Out of 13 crystals with the half-Heusler structure, we look for a crystal whose elastic constant C11 comes to 142.6 GPa, allowing 7.0 GPa. Its elastic constant C11 is computed candidate by candidate with SevenNet-0 in SevenNet 0.13.0. Each candidate's volume per atom is available from earlier calculations, and the table that follows sets these values side by side.

| candidate | volume per atom (Å³) |
|---|---|
| TiRhAs | 17.3 |
| NiGeAs | 16.4 |
| LuHgSn | 26.7 |
| AlInPd | 20.0 |
| AlGaAu | 19.2 |
| AlCuAu | 17.3 |
| ScNiSb | 19.1 |
| HfZnSb | 24.6 |
| PdPtSi | 15.7 |
| AlInHg | 25.6 |
| TaNiSi | 14.9 |
| TiNiSn | 17.5 |
| NiPtSi | 14.2 |

The choice of candidates is guided by what earlier results show for crystals with the half-Heusler structure, namely that those with a larger volume per atom mostly have a lower elastic constant C11. For the first candidate, AlCuAu, the elastic constant C11 is found to be 107.2 GPa. The result falls short of the target. We therefore choose TaNiSi, with its smaller volume per atom of 14.9 Å³, and the calculation gives 232.4 GPa. A straight line through the last two results puts the target at a volume per atom of about 16.6 Å³. Of the candidates left, NiGeAs comes nearest, at 16.4 Å³, and it gives 148.5 GPa. Because this result meets the target of 142.6 GPa within the tolerance, this crystal is the one the search was after.